The task is to find the biaxial strain in the (0001) plane at which the effective electron mass of W4Se3S5 (P3m1) reaches 0.48 mₑ, to within 0.01 mₑ. Calculations with LDA in SIESTA are used to answer it. Before these calculations, all structures had been relaxed using PBE+D3(BJ). Runs are limited to -3, -2, -1 and 0 %, and no intermediate settings are available.

A first calculation at −2 % yields 0.52 mₑ. The result exceeds the target, but one run cannot show the trend. A second run at 0 % gives 0.60 mₑ. Drawing a straight line through the two most recent results puts the target near −3.0 %. At −3 %, the closest available setting, the result is 0.48 mₑ. That is close enough to the target, and the search stops at this point.